In this example, the question is which of 9 crystals that contain niobium has a density of states near the Fermi level of 0.226 states/eV per atom, within 0.010 states/eV per atom. We calculate the density of states near the Fermi level for one candidate at a time, using r2SCAN in GPAW. Earlier calculations give the mean nearest-neighbour distance of each candidate, listed in the table below.

| candidate | mean nearest-neighbour distance (Å) |
|---|---|
| TaNbSi2 (P4/mmm) | 2.5676 |
| Nb2Cd3P4 (P-43m) | 2.5080 |
| NbMoO5 (I4mm) | 1.8599 |
| TaNbAs2 (Cm) | 2.6171 |
| NbGa2 (P6/mmm) | 2.6433 |
| Hf2TaNbC4 (C2/m) | 2.2575 |
| NbCo2Ir (P4/mmm) | 2.6273 |
| KCaNbWO6 (F-43m) | 2.1278 |
| HfTi2NbSi4 (Pmmm) | 2.6032 |

What do earlier results for crystals that contain niobium tell us? Mostly, a larger mean nearest-neighbour distance goes together with a higher density of states near the Fermi level, and we will let this guide the choice.

Starting with HfTi2NbSi4, the calculation yields 0.520 states/eV per atom.

The value lies above the target. A crystal with a smaller mean nearest-neighbour distance is therefore next: KCaNbWO6, whose mean nearest-neighbour distance is 2.1278 Å. It gives 0.232 states/eV per atom.

This crystal matches the target, which ends the search after two runs.